This section describes a search for the biaxial strain in the (110) plane that brings the volume per atom of FeNiPt2 (P4/mmm) to 12.85 Å³, within a tolerance of 0.02 Å³. All runs used EAM in LAMMPS 22 Jul 2025. The setting can take only the values 0, +1, +2 and +3 %, and no other values were available for the calculations.

A first run at 0 % gives 12.73 Å³. At this point the value is too low. It is known that stretching a crystal usually gives it more volume. Following this, we chose +1 %, which gives 12.84 Å³. This is within the tolerance of the target, and the search ends here.